**Setting the volume per atom of Ru (hcp) through the biaxial strain in the plane normal to [001]**

This workflow searches for the biaxial strain in the plane normal to [001] that brings the volume per atom of Ru (hcp) to 13.26 Å³ (tolerance 0.04 Å³). Each run is a PBE calculation in the unnamed plane-wave code. Only the settings -2.5, -2, -1.5, -1, -0.5, 0, +0.5, +1, +1.5, +2, +2.5 and +3 % are available for runs in this workflow.

A first calculation at 0 % returns 13.78 Å³. Because stretching a crystal usually gives it more volume and the current value is too high, the workflow selects −2.5 % as the next setting. It returns 13.27 Å³. As this falls within the tolerance, the search is complete after two runs.